Among 10 crystals of space group C222 that contain phosphorus, I want the one whose effective hole mass comes to 0.357 mₑ within 0.009 mₑ. The effective hole mass is calculated with PBEsol in VASP, candidate by candidate.

From earlier calculations I already have the band gap of each candidate:

| candidate | band gap (eV) |
|---|---|
| In6AsP5 | 0.41 |
| Al2Ga4P3N3 | 0.92 |
| Al3AsP2 | 1.21 |
| Al6SbAs4P | 1.08 |
| Al2GaP3 | 1.47 |
| Ga6AsP5 | 1.36 |
| Al6AsP5 | 1.32 |
| Al5InP6 | 1.49 |
| Zn3CdP8 | 0.79 |
| AlGaIn4As2P4 | 0.64 |

Among crystals of space group C222 that contain phosphorus, a larger band gap has mostly gone with a larger effective hole mass in earlier results, so I let the band gap guide my choice.

1. Run 1 is In6AsP5, giving 0.084 mₑ.
2. The result is too low. Next is Al3AsP2, with a band gap of 1.21 eV, which is larger. It gives 0.304 mₑ.
3. Taking the last two results as a straight line, the target lies at a band gap near 1.40 eV, so I calculate Ga6AsP5 (1.36 eV) next: 0.188 mₑ.
4. For Ga6AsP5 the value went the wrong way despite its band gap, so the rule of thumb does not hold every time. The search continues. Since the value is too low, I pick Al5InP6, whose band gap is larger at 1.49 eV. Result: 0.358 mₑ.

This is the crystal I was looking for, and the search ends after four runs.